For AlInO3 (cubic perovskite), which pressure brings the change in volume per atom to -2.5 %, within 0.2 %? We calculate it with SevenNet-0, using SevenNet. Any run has to use one of 2, 4, 6 and 8 GPa. Settings in between are not available.

The first calculation is at 2 GPa, and it gives -1.0 %.
The first run used an end of the available range and gave a value above the target. Only settings on one side remain, so 4 GPa is run next. It gives -2.0 %.
That step went the right way but not far enough, so we go on to 6 GPa. It gives -2.9 %.
So the search ends without a match. 4 GPa and 6 GPa are adjacent settings that bracket -2.5 %, but neither is close enough. Of the two, 6 GPa is closer, giving -2.9 %. A linear estimate puts the crossing at about 5.1 GPa.